## Finding the pressure at which InCuSn (P4mm) reaches a target density

The goal is a density of 8.20 g/cm³ for InCuSn (P4mm), within 0.02 g/cm³, by adjusting the pressure. The runs below were done with PBEsol in VASP. The set of settings is fixed at 0, 1, 2 and 4 GPa, and runs outside that set are not possible.

At 0 GPa the result is 8.08 g/cm³. Here it helps to recall that pressure raises the density. The value is currently too low, so the next run uses 2 GPa and gives 8.32 g/cm³. From a straight line through the two most recent results, the target should be at about 1.0 GPa. The run at 1 GPa, as close as possible to that, gives 8.20 g/cm³. That counts as a match for the target, and the search is finished after three runs.

To keep track, this table collects each run mentioned above in chronological order.

```
pressure (GPa)  density (g/cm³)
0                          8.08
2                          8.32
1                          8.20
```